Calculations with AM05 in SIESTA 5.4.2 were used to determine at which thickness of a film with (11-20) faces the minimum direct gap of ZnCdSe2 (R3m) comes to 1.718 eV, within 0.040 eV. Before these calculations, all structures were relaxed with PBEsol. Runs are available at 4.1, 6.2, 8.3 and 10.3 Å and at no other settings, which means the setting in question can only be one of these.

The search begins at 8.3 Å, where the result is 1.874 eV. This is too high, and since one run alone does not show which way to go, a second run is made at 4.1 Å, giving 2.495 eV. The last step went the wrong way, so the next run is placed on the other side, at 10.3 Å, and gives 1.719 eV. Since the value is within the tolerance, the search ends at this run, having used three runs in total.